For MgSe (wurtzite), we are looking for the strain along [1-100] under uniaxial stress that gives a volume per atom of 26.18 Å³ within 0.01 Å³. Each run is a PET-MAD-S 1.6 calculation in UPET. For now, the set of settings we can run is limited to -2.25, -1.5, -0.75 and 0 %.

First up is the run at −0.75 %, which gives 26.31 Å³. Our current value is too high, and stretching a crystal usually gives it more volume. That tells us which side to search, so the next setting was −2.25 %, giving 26.18 Å³. This is close enough to the target of 26.18 Å³, and we stop after two runs.